The aim is to find the strain along [11-20] under uniaxial stress at which Ti2InN (P6_3/mmc) has a density of 6.728 g/cm³ to within 0.004 g/cm³, using PBEsol in VASP. Only -2.25, -1.5, -0.75 and 0 % can be used as settings for the runs.

At 0 % the result is 6.646 g/cm³. So far the result is too low, and stretching a crystal usually lowers its density. That points to -1.5 %, which gives 6.699 g/cm³. The last two points, joined by a straight line, meet the target at about -2.32 %. We used -2.25 %, the nearest setting, which gives 6.726 g/cm³. This is close enough to 6.728 g/cm³, and the search ends after three runs.